# Search over biaxial strain in the (10-10) plane for a chosen mean nearest-neighbour distance of MgCdS2 (P3m1)

The task is to find the biaxial strain in the (10-10) plane at which MgCdS2 (P3m1) has a mean nearest-neighbour distance of 2.486 Å, to within 0.001 Å. I use HSE06 in the unnamed plane-wave code for the runs. Calculations can be run at -1, 0, +1 and +2 %, but not at values in between or beyond these.

The run at 0 % comes first and gives 2.479 Å. So far the result has been too low. Stretching a crystal usually moves its atoms apart, which is why I chose +1 % for the next run. The result was 2.486 Å. With that, the target is met and no further runs are needed.